At which pressure does the band gap of CdS (zinc blende) reach 0.861 eV, within 0.007 eV? This is answered by calculations with LDA+SOC in Elk. All calculations start from structures that were relaxed earlier with PBEsol. The possible settings for a run are limited to 0, 1, 2 and 4 GPa, so the answer has to be found among these values.

The first run, at 0 GPa, gives 0.844 eV. The starting setting was the most extreme one available, and the value it produced was too low. It follows that the answer must lie among the settings on one side only. The next step therefore takes 2 GPa, with the result 0.910 eV. The target is enclosed by the runs at 0 GPa and 2 GPa. A run at 1 GPa, inside that range, gives 0.879 eV. The target of 0.861 eV lies between the results for 0 GPa and 1 GPa, which are neighbouring settings, but neither result is within the tolerance. The closest is 0 GPa, with 0.844 eV. A straight line between the two results reaches the target at about 0.5 GPa.